The target is a density of 4.13 g/cm³ for Zn3Cd2S5 (R3m), within 0.01 g/cm³. We calculate with PBE in CP2K to locate the biaxial strain in the (0001) plane that gives it. Runs are available at 0, +1.2, +2.4 and +3.6 % and at no other setting.

A first calculation at 0 % gives 4.26 g/cm³. The value so far is too high. Since stretching a crystal usually lowers its density, the search moves to +1.2 %, which gives 4.20 g/cm³. A straight line through the last two runs reaches the target at about +2.6 %. The nearest available setting, +2.4 %, gives 4.13 g/cm³. This falls inside the tolerance, and no further run is needed.